## Point defects in crystals that contain magnesium with a desired substitution energy

The target is a substitution energy of 1.54 eV within 0.20 eV. Candidates are 14 point defects in crystals that contain magnesium, calculated successively with SevenNet-l3i5 in SevenNet 0.13.0. Earlier calculations give the distance to the site's neighbours of each candidate:

| candidate | crystal structure | defect | mean distance to neighbours (Å) |
|---|---|---|---|
| Mg2Zn2Se3S | P3m1 | N-doped, cell of 32 atoms | 2.04 |
| MgIn2S4 | spinel | Na-doped, cell of 28 atoms | 2.64 |
| MgCd5Te3Se3 | P3m1 | S-doped, cell of 36 atoms | 2.57 |
| Mg3Zn5O8 | P3m1 | Ag-doped, cell of 48 atoms | 2.30 |
| MgCu4Sn | F-43m | Bi-doped, cell of 24 atoms | 3.03 |
| MgTa2O6 | P4_2/mnm | Cu-doped, cell of 36 atoms | 2.12 |
| Mg3CdO4 | P4/mmm | F-doped, −1% biaxial strain in the (001) plane, cell of 32 atoms | 2.33 |
| Mg4ZnO5 | R-3m | F-doped, cell of 40 atoms | 2.27 |
| MgTe | wurtzite | I-doped, −0.5% biaxial strain in the (0001) plane, cell of 36 atoms | 3.02 |
| Mg5ZnO6 | C2/m | Cl-doped, cell of 24 atoms | 2.35 |
| NaMgBO3 | C2/c | Li-doped, cell of 36 atoms | 2.45 |
| MgZn5O6 | P3m1 | Cl-doped, cell of 36 atoms | 2.42 |
| CeMgPd | P-62m | Cu-doped, cell of 27 atoms | 3.02 |
| Mg4TeS3 | P3m1 | Sb-doped, cell of 32 atoms | 2.72 |

Guided by earlier results, in which point defects in crystals that contain magnesium with a larger distance to the site's neighbours mostly show a lower substitution energy, the search proceeds accordingly. We start with Cu-doped MgTa2O6, whose substitution energy comes out as 5.17 eV. The result exceeds the target. Next is Sb-doped Mg4TeS3, with a larger distance to the site's neighbours of 2.72 Å, which yields 1.48 eV. This crystal meets the target of 1.54 eV, ending the search after two runs.